GaInAs2 (P-4m2): lattice parameter c controlled by share of In replaced by Al

Calculations with MACE-MPA-0+D3(BJ), carried out in MACE, are used to find the share of In replaced by Al that brings the lattice parameter c of GaInAs2 (P-4m2) to 5.731 Å, within 0.020 Å. Runs exist for 0, 33.3, 66.7 and 100 % only.

The search begins at 33.3 %, with a result of 5.852 Å. This is too high. A single run does not show which way to go, so a second run is made at 0 %. It gives 5.972 Å. Drawing a straight line through the two latest results puts the target near 67 %. At 66.7 %, the nearest setting, the result is 5.742 Å. Here the result is close enough to 5.731 Å to fall within the tolerance, which ends the search.